The minimum direct gap of Al2O3 (R-3c) is to be brought to 5.84 eV, within 0.02 eV, by choosing the biaxial strain in the (10-10) plane. The calculations use GPAW 26.7.0 with PBEsol. Calculations can be done at 0, +0.5, +1 and +1.5 % and at no other setting.

At 0 %, the first run gives 6.04 eV.

A value that is too high at the outermost setting leaves a single direction open. The search therefore continues with +1 % and obtains 5.84 eV.

With this value the target of 5.84 eV is met, and no further run is needed.